### ScNbAs2 (P-6m2): setting the density by pressure

Calculations in VASP with PBEsol are used here. They should find the pressure at which ScNbAs2 (P-6m2) reaches a density of 6.801 g/cm³, within 0.020 g/cm³. We may pick from 0, 2.5, 5, 7.5 and 10 GPa. No other setting can be run.

First try: 0 GPa. This gives 6.442 g/cm³. Here the result is too low. It is known that pressure raises the density. Following this, we try 5 GPa. It yields 6.687 g/cm³. By a straight line through the last two points, the target lies at about 7.3 GPa. The run at 7.5 GPa, the nearest setting, gives 6.800 g/cm³. This is within the tolerance. The search ends.